This search looks among 13 crystals that contain titanium for one whose formation energy equals -1.062 eV/atom, within 0.100 eV/atom. Candidates are calculated one after the other with LDA in SIESTA 5.4.2.

Earlier calculations provide the mean nearest-neighbour distance for every candidate, as shown in the following table.

```
candidate,structure,mean nearest-neighbour distance (Å)
RbTiSeO,Pmm2,2.24
TiCu,P4/nmm,2.53
TiWO5,I4mm,1.84
TiMo3S8,Imm2,2.38
TiBiO3,cubic perovskite,2.11
TiMoTe2Se2,P-6m2,2.64
TiSnTe4,P3m1,2.85
HfTiCuAs3,Pmm2,2.60
TiSe,NiAs type,2.57
Hf3Ti3Al2Ni,Amm2,2.63
TiSi2O6,C222,1.63
Hf3TiS8,Cmmm,2.55
Ti3Al4Ni2,C222,2.51
```

Previous results for crystals that contain titanium point to a common trend, in which candidates with a larger mean nearest-neighbour distance mostly have a higher formation energy. This trend is used to pick the next candidate.

The first crystal to be calculated is RbTiSeO, and the result is -1.748 eV/atom.

The last result falls short of the target, so Ti3Al4Ni2 is calculated next, with a larger mean nearest-neighbour distance of 2.51 Å. It gives -0.212 eV/atom.

By a straight line through the two latest results, the target lies near a mean nearest-neighbour distance of 2.36 Å. So next is TiMo3S8, at 2.38 Å: -1.303 eV/atom.

At this point the workflow stops. The rule used to choose candidates, together with the results gathered, places the wanted mean nearest-neighbour distance between 2.38 Å and 2.51 Å. None of the candidates not yet computed has a value in that interval, so no further run is started. The nearest result was that of TiMo3S8, -1.303 eV/atom.